Which of 12 crystals that contain sulfur has a band gap of 3.2 eV, to within 0.2 eV? Candidates are calculated one after another with mBJ in VASP. The crystal structures had been relaxed with LDA before these calculations were performed.

The values of the mean atomic mass, known beforehand for all candidates, are given in the table below.

| candidate | structure | mean atomic mass (u) |
|---|---|---|
| MgZn2S3 | P3m1 | 41.87 |
| Zn8SeS7 | P3m1 | 51.65 |
| SnPbTeS | P4/mmm | 121.39 |
| MgZn2S3 | Imm2 | 41.87 |
| GeSeS | Pc | 61.22 |
| Zn5Se2S3 | R3m | 58.10 |
| SnPbTeS | R3m | 121.39 |
| Cd3SeS2 | P3m1 | 80.05 |
| Zn4CdS5 | I-4m2 | 53.42 |
| Sn2Pb2Te2SeS | P4/mmm | 127.26 |
| Na4SeSO8 | F222 | 23.64 |
| SiGe3Se4S4 | P1 | 57.51 |

Among crystals that contain sulfur, earlier results indicate that a higher mean atomic mass mostly goes with a smaller band gap. The choice of candidates follows this trend.

GeSeS is taken as the starting candidate, and its band gap is found to be 2.1 eV. This lies below the target. With its lower mean atomic mass of 41.87 u, MgZn2S3 (P3m1) is calculated next and gives 4.1 eV. The straight line defined by the last two results meets the target at a mean atomic mass of approximately 50.58 u. The next calculation is therefore for Zn8SeS7, whose mean atomic mass of 51.65 u is the closest available, and it gives 3.3 eV. After three runs, Zn8SeS7 is found to meet the 3.2 eV target, with a calculated value of 3.3 eV.